# The static permittivity of KNbO3 (R3m) as a function of biaxial strain in the (0001) plane

I looked for the biaxial strain in the (0001) plane at which KNbO3 (R3m) has a static permittivity of 48.92, allowing 1.00 either way, and used PBEsol in the unnamed code for every run. The available settings are -2, -1, 0, +1 and +2 %. No runs are possible between or beyond these values.

At 0 %, the first run gave 43.73. The value is too low, and one run alone does not show the direction. A second run at +1 % gave 38.24. A linear estimate from the last two runs points to about -0.9 %. I used -1 %, the closest available setting, and it gave 48.96. Since this lies within the tolerance, no further runs were needed. The search took three runs in total.